Calculations with PBE, performed in VASP 6.6.1, are used to determine the biaxial strain in the (001) plane at which the strain normal to the plane of LiGdSO (P4/nmm) equals 0.40 % to within 0.07 %. Calculations are available only at the following settings: -1, -0.5, +0.5 and +1 %.

At +0.5 %, the initial calculation yields -0.36 %. So far the value is too low. It is known that a crystal that is stretched in a plane usually gets thinner across it. The search therefore moves to -1 %, and the result is 0.71 %. The last two results, joined by a straight line, point to about -0.57 %. Calculation at the nearest available setting, -0.5 %, returns 0.36 %. The result lies within the tolerance, so the search is concluded.